Target: electron affinity of 2.9 eV (tolerance 0.1 eV). Candidates: 14 films that contain titanium. Method: PBE, SIESTA, one candidate per run. Earlier calculations give the following band gap for each candidate.

| candidate | crystal structure | film | band gap (eV) |
|---|---|---|---|
| TiSnSe4(110) | Imma | 5.3 Å | 0.309 |
| TiSiC2(11-20) | P3m1 | 6.4 Å | 0.857 |
| TiGeO4(100) | Cmmm | 6.5 Å | 2.321 |
| TiZnO3(11-20) | R3c | 7.7 Å | 2.651 |
| SrCaTi2O6(100) | I-42m | 5.5 Å | 3.171 |
| TiTaO4(010) | Cmmm | 3.4 Å | 0.250 |
| SrTiO3(100) | I4/mcm | 5.6 Å | 3.058 |
| Hf2Ti2SO7(100) | – | 8 Å, S at the surface | 2.827 |
| Sr2HfTiO6(100) | I4/m | 8.5 Å | 2.888 |
| HfTiO4(001) | P2/c | 7.7 Å | 2.288 |
| Ti3S2O4(001) | – | 7 Å, S at the surface | 1.074 |
| MgTiNi2Bi2(11-20) | R3m | 4.3 Å | 0.299 |
| TiNbO4(100) | P-42_1m | 9.5 Å | 0.155 |
| Hf2Ti2SeO7(100) | – | 8 Å, Se at the surface | 2.568 |

Trend used for selection, valid for films that contain titanium: a larger band gap usually goes with a smaller electron affinity, according to earlier results.

First calculated: Hf2Ti2SO7(100), with an electron affinity of 4.4 eV. Above target. A candidate with a larger band gap is taken: SrTiO3(100), band gap = 3.058 eV, giving 2.1 eV. Fitting a straight line to the last two points gives a band gap of about 2.978 eV. Sr2HfTiO6(100), at 2.888 eV, is the nearest match left. It yields 2.9 eV. With 2.9 eV, Sr2HfTiO6(100) meets the target of 2.9 eV after three runs.